This section determines, by calculation with PBEsol in PySCF, the thickness of a film with (110) faces that gives W (bcc) a density of states near the Fermi level of 0.88 states/eV per atom to within 0.02 states/eV per atom. At settings other than 6.7, 11.2, 15.6 and 20.1 Å, no runs could be done.

The first run, at 11.2 Å, gives 0.69 states/eV per atom.

Being too low, the result calls for a change of setting whose direction is not yet known. The run at 6.7 Å gives 0.87 states/eV per atom.

The result therefore agrees with the target of 0.88 states/eV per atom within the tolerance, and no further run is needed.